Target electron affinity in films with (10-10) faces

Which of 11 films with (10-10) faces has an electron affinity of 3.53 eV, within 0.08 eV? We calculate the electron affinity for one candidate at a time with PBE+D3(BJ) in GPAW. The crystal structures were relaxed with PBEsol before these calculations.

For each candidate, the band gap is known from earlier calculations. The table shows these values.

```
candidate,crystal structure,film,band gap (eV)
GaSb(10-10),wurtzite,7.5 Å,0.53
GaP(10-10),wurtzite,13.3 Å,1.39
ZnTe(10-10),–,"7 Å, Te at the surface",1.83
BP(10-10),wurtzite,11.0 Å,0.53
LiGaS2(10-10),P-3m1,12.2 Å,1.52
Mg4CdO5(10-10),–,"14 Å, Cd at the surface",1.53
MgSe(10-10),wurtzite,11.0 Å,2.68
KMgSb(10-10),P6_3mc,4.2 Å,0.87
Cd4Se3S(10-10),–,"15 Å, S at the surface",1.18
CdTe(10-10),wurtzite,4.0 Å,1.78
MgO(10-10),–,"14 Å, Mg at the surface",2.94
```

The choice follows a trend seen in earlier results for films with (10-10) faces. When the band gap is larger, the electron affinity is mostly smaller.

1. First candidate: GaP(10-10). Result: 3.78 eV.
2. The result is above the target. Next is Mg4CdO5(10-10), whose band gap is larger, at 1.53 eV. It gives 3.90 eV.
3. The result for Mg4CdO5(10-10) moved away from the target, against the rule of thumb. So band gap is not all that counts. The search goes on. A value above the target calls for a larger band gap. The choice is ZnTe(10-10), whose band gap is 1.83 eV, and its result is 3.32 eV.
4. A straight line through the last two results puts the target at a band gap of about 1.72 eV. Among those left, CdTe(10-10) comes nearest (1.78 eV). It gives 3.50 eV.

This is the crystal the search looked for.